A step-by-step search among elemental crystals for a target Debye temperature

Our task is to find a crystal. It should have a Debye temperature of 511.3 K, within 10.0 K. The candidates are 10 elemental crystals, and we calculate them one by one with revTPSS in VASP.

We already know the mean nearest-neighbour distance for every candidate from earlier calculations. Here they are.

| candidate | mean nearest-neighbour distance (Å) |
|---|---|
| Fe (bcc) | 2.42 |
| Pd (fcc) | 2.74 |
| Au (fcc) | 2.89 |
| Si (diamond) | 2.35 |
| Ni (fcc) | 2.45 |
| W (bcc) | 2.72 |
| Sn (diamond) | 2.83 |
| Cu (fcc) | 2.51 |
| Ti (fcc) | 2.88 |
| Mo (bcc) | 2.72 |

The mean nearest-neighbour distance is a good guide here. For elemental crystals, earlier results show that a larger mean nearest-neighbour distance mostly means a lower Debye temperature. We choose candidates with this in mind.

The first candidate is Au. Its Debye temperature comes out as 165.2 K. The target is higher than this. We move to a crystal with a smaller mean nearest-neighbour distance. That is Fe, at 2.42 Å. The result is 512.8 K. This crystal is the one we wanted. The search ends after two runs.